We sought, among 14 crystals that contain silicon, a crystal with an effective electron mass of 0.295 mₑ to within 0.040 mₑ. Candidates were calculated one after another with PBEsol using GPAW.

The following table gives the minimum direct gap of the candidates, taken from earlier calculations.

<table>
<tr><th>candidate</th><th>minimum direct gap (eV)</th></tr>
<tr><td>TiSiC2 (P-4m2)</td><td>0.4</td></tr>
<tr><td>TiSiSn2O8 (P-1)</td><td>2.0</td></tr>
<tr><td>ZrSiGeO6 (P2)</td><td>4.7</td></tr>
<tr><td>SiGeSnSe6 (P2)</td><td>0.3</td></tr>
<tr><td>Si3CO8 (Cmmm)</td><td>2.1</td></tr>
<tr><td>ZnSiO3 (Pnma)</td><td>3.7</td></tr>
<tr><td>SiO2 (I-4m2)</td><td>5.8</td></tr>
<tr><td>SiO2 (Pnma)</td><td>5.7</td></tr>
<tr><td>Si3Ge7 (Imm2)</td><td>0.8</td></tr>
<tr><td>ZrSiGePbO8 (P2)</td><td>1.6</td></tr>
<tr><td>Si2As2O (Cmc2_1)</td><td>1.2</td></tr>
<tr><td>ZrSiO4 (P2_1)</td><td>2.4</td></tr>
<tr><td>Ba2SiGeF12 (C2/m)</td><td>6.0</td></tr>
<tr><td>SiGeO4 (Fmmm)</td><td>3.7</td></tr>
</table>

Earlier results for crystals that contain silicon show that those with a larger minimum direct gap mostly have a larger effective electron mass. This trend was used to guide the choice among the candidates.

The calculation for SiO2 (I-4m2), taken first, gives 0.634 mₑ. With the value above the target, the search moved to ZnSiO3, a crystal with a smaller minimum direct gap (3.7 eV), which gives 0.314 mₑ. This crystal thus satisfies the target of 0.295 mₑ within the tolerance and is the one sought.